Question: what share of Se replaced by P gives PtSe2 (CdI2 type) a distance to the site's neighbours of 2.418 Å, within 0.006 Å? The runs below use rev-vdW-DF2 as implemented in VASP. The settings I can compute are limited to 0, 5.56, 8.33 and 16.67 %.

Starting at 8.33 %, I get 2.407 Å. That is too low, and one run does not show which way to go, so I try 16.67 %. It gives 2.398 Å. The last step went the wrong way, so I try 5.56 %, on the other side. It gives 2.421 Å. It matches the target of 2.418 Å within the tolerance. Search complete. Between the runs, an interpolation puts the exact value of 2.418 Å at about 6.15 %.